**Band gap among crystals that contain scandium**

Problem: find one of 11 crystals that contain scandium with a band gap of 4.08 eV, allowing 0.20 eV. Calculations use r2SCAN in GPAW 26.7.0, one candidate at a time.

For each candidate, the formation energy from earlier calculations is:

\begin{tabular}{lr}
\hline
candidate & formation energy (eV/atom) \\
\hline
Sc2AlInO6 (Cm) & -3.06 \\
ScGa2Ru (Heusler) & -0.59 \\
MgScInC (P-6m2) & -0.28 \\
ScGeSbTe2Se2 (I-4m2) & -0.58 \\
ScAl2GaSb4 (Cm) & -0.32 \\
NaScW2O8 (I-4) & -2.65 \\
YSc2AlInN5 (Imm2) & -1.40 \\
Y3ScO6 (P3m1) & -3.79 \\
ScAl2InN4 (P2/m) & -1.11 \\
ScCuF4 (R-3m) & -3.06 \\
KScHf2O6 (P4/mmm) & -3.19 \\
\hline
\end{tabular}

The choice is guided by a trend seen in earlier results for crystals that contain scandium: a higher formation energy mostly comes with a smaller band gap.

For ScGa2Ru, the first candidate, the calculation gives 0.00 eV. The result falls short of the target. We therefore choose Y3ScO6, whose formation energy is lower (-3.79 eV/atom), and obtain 4.13 eV. The condition is satisfied, and the search is complete after two runs.